We calculate the band gap of 12 crystals that contain sodium with PBE0@PBE in GPAW, one candidate at a time, until one comes within 0.300 eV of 5.290 eV. We started from structures that had been relaxed with PBEsol. To guide the choice, here is the known mean atomic mass of each candidate.

```
candidate,structure,mean atomic mass (u)
Na3SbSe4,I-43m,63.33
Cs2NaAlCl6,Fm-3m,52.85
Na4SnO4,P-1,30.52
KNa3F4,Pm-3m,23.01
Na2MgSe2,Ibam,45.65
NaC,I4_1/acd,17.50
NaZnAs,P4/nmm,54.43
K3NaF4,Pm-3m,27.03
Na9Sb2P,Immm,40.12
Na5InSe2S2,P2_1,45.18
NaMgF3,cubic perovskite,20.86
NaPCO,R3m,20.49
```

For crystals that contain sodium, earlier calculations suggest that as mean atomic mass rises, band gap tends to fall. The choice of the next candidate follows this trend.

For NaPCO, the first candidate, we get 4.266 eV. Too low, so we pick a candidate with a lower mean atomic mass. NaC has 17.50 u and gives 5.354 eV. Since the value is within the tolerance, this is the crystal the search was meant to find.